For CaO (rock salt), we want the biaxial strain in the (001) plane that gives a mean nearest-neighbour distance of 2.36 Å within 0.01 Å. Calculations with r2SCAN in VASP settle this. Keep in mind that runs can be done only at 0, +1.2, +2.4 and +3.6 %.

The first run, at 0 %, gives 2.40 Å. An extreme setting was used first, and the result was too high. The remaining candidates all lie on one side of it. Next is +2.4 %, with a result of 2.38 Å.

Still short of the target, so we move on to +3.6 %, which gives 2.36 Å. That is close enough to the target of 2.36 Å, and the search stops.